The aim was to find the strain along [001] under uniaxial stress that brings the mean nearest-neighbour distance of Sr2ZrRuO6 (I4/m) to 2.144 Å, within a tolerance of 0.001 Å, on the basis of MACE-MPA-0 calculations carried out in MACE 0.3.16. Runs can be carried out only at -2, -1, 0, +1 and +2 %, with no intermediate settings.

A first calculation at 0 % gives a value of 2.147 Å. It is known that stretching a crystal usually moves its atoms apart. As the value reached so far is too high, the search moves to the side this points to, where -2 % gives 2.132 Å.

Since the target falls between the values at -2 % and 0 %, we chose -1 %, which lies in between, and obtained 2.140 Å. The search ends without a setting inside the tolerance. The neighbouring settings -1 % and 0 % give results on either side of 2.144 Å, and of these, 0 % is the closer, with 2.147 Å. Linear interpolation between the two gives about -0.4 % for the target.